## Finding a crystal of the desired effective electron mass among crystals that contain zirconium

The search covered 11 crystals that contain zirconium, and the aim was an effective electron mass of 0.96 mₑ, within 0.04 mₑ. The effective electron mass was obtained for each candidate in turn with r2SCAN in VASP. All structures used here had first been relaxed with PBE.

For each candidate, the minimum direct gap was available from previous calculations, as the table shows.

```
candidate  structure  minimum direct gap (eV)
ZrGeO3          Amm2                      3.4
ZrHfGe2O8       C2/m                      1.9
Zr2TiSiO8      I-4m2                      4.0
ZrTiGe2O6       Pmm2                      2.5
Sr2ZrHfO6       I4/m                      4.4
Zr2Fe2AsI        R3m                      0.9
ZrSiO4         F-43m                      5.4
Zr2HfTiO8      P-4m2                      2.7
ZrHfGe2O8       Pmmm                      1.5
KZr2AlO6        Amm2                      3.9
Zr3Hf2O10       R-3m                      4.2
```

Previous results had indicated that, among crystals that contain zirconium, a larger minimum direct gap usually meant a larger effective electron mass, and candidates were chosen with this in view.

For Zr2TiSiO8, the first candidate, the effective electron mass was 1.64 mₑ. Too high a value led to ZrHfGe2O8 (C2/m), whose minimum direct gap of 1.9 eV was smaller. The calculation gave 0.36 mₑ. A straight line through the last two results put the target at a minimum direct gap of about 2.9 eV. Of the candidates left, Zr2HfTiO8 came nearest, at 2.7 eV, and it gave 1.41 mₑ. By a linear estimate through the last two results, the target lay at a minimum direct gap of about 2.4 eV. Of those not yet calculated, ZrTiGe2O6, at 2.5 eV, came closest. It gave 0.44 mₑ. After four runs, the search was brought to a close with no crystal found. The results gathered up to that point, read according to the guiding rule, placed the minimum direct gap of the sought crystal between 2.5 eV and 2.7 eV. No remaining candidate had a value in that interval, and the closest result had been 1.41 mₑ for Zr2HfTiO8.